Among 13 crystals of three elements, one is to be found whose bulk modulus equals 109 GPa within a tolerance of 8 GPa. The candidates are calculated one after another, with rigid-ion Morse in LAMMPS.

The table below lists the volume per atom of the candidates, taken from earlier calculations.

```json
[
  {"candidate": "Sr3TiO5 (I4/mcm)", "volume per atom (Å³)": 15.711},
  {"candidate": "AlFe3O6 (R3)", "volume per atom (Å³)": 9.178},
  {"candidate": "TiSiO4 (F-43m)", "volume per atom (Å³)": 20.018},
  {"candidate": "ZnCoO2 (Cm)", "volume per atom (Å³)": 11.799},
  {"candidate": "Ba2SrO3 (Cmcm)", "volume per atom (Å³)": 19.620},
  {"candidate": "SiGeO4 (I-4m2)", "volume per atom (Å³)": 9.578},
  {"candidate": "Sr4Al6O13 (I-43m)", "volume per atom (Å³)": 16.193},
  {"candidate": "Mg4MnO5 (R-3m)", "volume per atom (Å³)": 9.796},
  {"candidate": "MnZnO2 (Pmc2_1)", "volume per atom (Å³)": 12.697},
  {"candidate": "MnZn5O6 (P3m1)", "volume per atom (Å³)": 11.969},
  {"candidate": "Ca2ZnO3 (P-3m1)", "volume per atom (Å³)": 12.052},
  {"candidate": "Zr3GeO8 (Cmmm)", "volume per atom (Å³)": 11.899},
  {"candidate": "Ba3SnO5 (I4/mcm)", "volume per atom (Å³)": 18.691}
]
```

Earlier results for crystals of three elements show a tendency for a larger volume per atom to go with a lower bulk modulus, and this tendency guides the search.

A first calculation is made for Ca2ZnO3, giving 131 GPa. As the result is too high, MnZnO2 is taken next, its volume per atom of 12.697 Å³ being larger. The calculation gives 113 GPa. This crystal is therefore the one sought, and the search is ended.